## Density of NbWMo5 (Fmm2) as a function of strain along [001] under uniaxial stress

This section determines the strain along [001] under uniaxial stress at which the density of NbWMo5 (Fmm2) reaches 11.43 g/cm³, within 0.01 g/cm³, using PET-OMAD-S calculations in UPET. Calculations are available only at the settings -1.6, -0.8, 0, +0.8 and +1.6 %.

The first run, at 0 %, gives 11.46 g/cm³.

The value obtained so far is too high. Since stretching a crystal usually lowers its density, the next run uses +0.8 %, which gives 11.43 g/cm³.

The result therefore matches the target of 11.43 g/cm³ within the tolerance, and no further runs are needed.